**Tuning the density of CdSe (zinc blende) through the share of Cd replaced by Mg**

In this example we search for a value of the share of Cd replaced by Mg. At that value, the density of CdSe (zinc blende) should be 3.712 g/cm³, give or take 0.100 g/cm³. We use PBEsol in the unnamed code for every run. Keep in mind that only a few settings are available. They are 0, 33.3, 50, 83.3 and 100 %.

The first run is at 50 %. It gives 4.514 g/cm³. We are too high. A single run cannot show the right direction. The second run, at 33.3 %, gives 4.904 g/cm³. A linear estimate from the last two runs points to about 84 %. We cannot use that exact value. The closest setting is 83.3 %, and it gives 3.701 g/cm³. This is within the tolerance. So the search stops here.